Goal: a mean nearest-neighbour distance of 1.94 Å ± 0.03 Å among 13 crystals that contain aluminium. Candidates are calculated one by one (LDA, GPAW). Each candidate's mean atomic mass is known beforehand and given below.

```
candidate	mean atomic mass (u)
Al2Si2O7 (Fd-3m)	20.19
Al2Ni (antifluorite)	37.55
Ga3AlAs4 (Cc)	66.98
LaTiAlSnO6 (F-43m)	42.85
ZrAlCu2 (Heusler)	61.32
Al2In4B2SbAs7 (Amm2)	73.82
AlN (wurtzite)	20.49
AlB2As3 (P3m1)	45.56
Al4CoNi2Ag (P4/mmm)	49.01
AlIn3As4 (P-43m)	83.89
Ti3NbAl2C2 (P3m1)	39.31
ScAlN2 (P-4m2)	24.99
AlGaInP3 (P3m1)	50.74
```

Among crystals that contain aluminium, a higher mean atomic mass has mostly gone with a larger mean nearest-neighbour distance in earlier results, and the choice follows this. The first run, for Ti3NbAl2C2, gives 2.28 Å. The result is too high. Al2Si2O7, with the lower mean atomic mass of 20.19 u, follows and gives 1.80 Å. The last two results, joined by a straight line, point to a mean atomic mass near 25.77 u. ScAlN2, at 24.99 u, comes nearest and gives 1.95 Å. So this crystal is the one sought.